For Mg4ZnO5 (I4/m), we seek the thickness of a film with (110) faces giving a mean nearest-neighbour distance of 2.0627 Å, with a tolerance of 0.0030 Å, from rigid-ion Morse calculations carried out in LAMMPS. Calculations are available only at 4.7, 9.4, 14.2 and 18.9 Å.

Starting at 18.9 Å, we obtain 2.0720 Å.

The first run sat at the edge of the available settings and exceeded the target. The search therefore moved inward to 14.2 Å, where the result was 2.0629 Å.

The target of 2.0627 Å is thus met within the tolerance, and the search stops here.